# A target minimum direct gap among crystals of three elements

Of 13 crystals of three elements, one is sought whose minimum direct gap is 0.966 eV, within 0.100 eV. Runs use LDA in Quantum ESPRESSO, one candidate after another. Before these calculations, each structure was relaxed using r2SCAN. The table lists the mean atomic mass of each candidate, which is already known.

| candidate | mean atomic mass (u) |
|---|---|
| LaNbS4 (I4_1/a) | 60.01 |
| KTaO3 (cubic perovskite) | 53.61 |
| TiZnO3 (R-3) | 32.25 |
| CoAsS (P2_13) | 55.30 |
| CdCO3 (R-3c) | 34.48 |
| Al5B2As7 (R3m) | 48.64 |
| B3P2N (Cmc2_1) | 18.06 |
| AlGa2N3 (Cm) | 34.74 |
| KAlF4 (I-4m2) | 23.68 |
| La2CdS4 (spinel) | 74.07 |
| Pb5Se3S2 (C2/m) | 133.70 |
| Al2CdSe4 (I-4) | 68.89 |
| ScInN2 (Pmc2_1) | 46.95 |

For crystals of three elements, earlier results link a higher mean atomic mass with a smaller minimum direct gap in most cases. That trend steers the choice of candidate.

Starting with LaNbS4, the result is 1.221 eV. Too high. The next candidate should have a higher mean atomic mass, so Al2CdSe4 (68.89 u) is tried. It gives 1.856 eV. This breaks the rule of thumb, as Al2CdSe4 lies further from the target. Mean atomic mass is not everything, so the search carries on. Since the value is too high, La2CdS4 is chosen for its higher mean atomic mass of 74.07 u. Its result is 0.914 eV. That result meets the target of 0.966 eV, and the search stops after three runs.